Which of these 12 crystals that contain antimony reaches a minimum direct gap of 4.05 eV, to within 0.10 eV? To find out, we run PBE0 calculations in the unnamed code, one crystal after another. Before these calculations, the crystal structures had been relaxed with PBEsol. The following table gives the mean atomic mass of each candidate, known before the search starts.

| candidate | structure | mean atomic mass (u) |
|---|---|---|
| AlGaIn4Sb6 | P3m1 | 107 |
| Al4SbAs2P | Cm | 51 |
| Al6Sb3As2P | P3m1 | 59 |
| In2SbAs | R3m | 107 |
| Al5GaSb6 | Pmm2 | 78 |
| Ta2NbSbO10 | Pmm2 | 53 |
| Al3SbAs2 | P3m1 | 59 |
| AlGa4Sb5 | R3m | 91 |
| Li2NbSbO6 | R-3 | 32 |
| Sb2O3 | P-3m1 | 58 |
| Cs2BiSbTe4 | C2/m | 138 |
| Tl2BiSbTe4 | C2/m | 156 |

For crystals that contain antimony, earlier calculations suggest that as mean atomic mass rises, minimum direct gap tends to fall. The choice of the next candidate follows this trend.

To begin, we calculate Li2NbSbO6 and obtain 5.70 eV. The result is above the target. Next is Al5GaSb6, whose mean atomic mass is higher at 78 u, and it comes out at 2.40 eV. A straight line through the last two results puts the target at a mean atomic mass of about 55 u. Of the candidates left, Ta2NbSbO10 comes nearest with 53 u, and it gives 4.04 eV. Since the value is within the tolerance, this is the crystal the search was meant to find.